This section reports on a search among 12 films with (100) faces for one with a minimum direct gap of 1.04 eV, with a tolerance of 0.10 eV. Each candidate is calculated in turn with PBEsol in the unnamed plane-wave code. Earlier calculations give the following values of the mean nearest-neighbour distance for the candidates.

| candidate | crystal structure | film | mean nearest-neighbour distance (Å) |
|---|---|---|---|
| ZrGeO4(100) | C2/m | 5.6 Å | 1.88 |
| MgZn4S5(100) | Imm2 | 3.8 Å | 2.25 |
| KAgTe(100) | P4/nmm | 9.4 Å | 2.94 |
| Cd3Hg2SeS4(100) | I-4m2 | 8.3 Å | 2.48 |
| Li2MgZrO4(100) | I-4m2 | 4.2 Å | 2.04 |
| In2BAs3(100) | Imm2 | 3.9 Å | 2.21 |
| TaZn2N3(100) | Cmc2_1 | 9.7 Å | 1.93 |
| Ca4Bi2O(100) | I4/mmm | 9.4 Å | 2.67 |
| Zn4BeTe2Se3(100) | Imm2 | 6.1 Å | 2.40 |
| WO3(100) | P4/ncc | 10.5 Å | 1.78 |
| KAgSb2S4(100) | C2 | 10.2 Å | 2.52 |
| Ag2HgGeSe4(100) | I-42m | 11.8 Å | 2.44 |

The choice among the candidates draws on earlier results for films with (100) faces, in which those with a larger mean nearest-neighbour distance mostly have a smaller minimum direct gap.

The first candidate is ZrGeO4(100), whose minimum direct gap comes out as 3.72 eV.

The result lies above the target. Accordingly, Ca4Bi2O(100) was selected, whose mean nearest-neighbour distance of 2.67 Å is larger. Its calculation yielded 0.24 eV.

From a linear estimate through the last two points, a mean nearest-neighbour distance of about 2.49 Å is expected to meet the target. Cd3Hg2SeS4(100), with 2.48 Å, lies closest, and it gave 0.97 eV.

This crystal is therefore the one sought, and the search is concluded after three runs.